Using GFN1-xTB in tblite, we searched for the biaxial strain in the (0001) plane at which SiGe2Sn (P3m1) has a mean nearest-neighbour distance of 2.503 Å, within 0.001 Å. Only -1.6, -0.8, 0, +0.8 and +1.6 % are available as settings for the runs.

A first calculation at 0 % yields 2.498 Å.

It is known that stretching a crystal usually moves its atoms apart. The result so far was too low, so the next setting was +0.8 %. This gave 2.503 Å.

The search stops here, since the result matches 2.503 Å within the tolerance.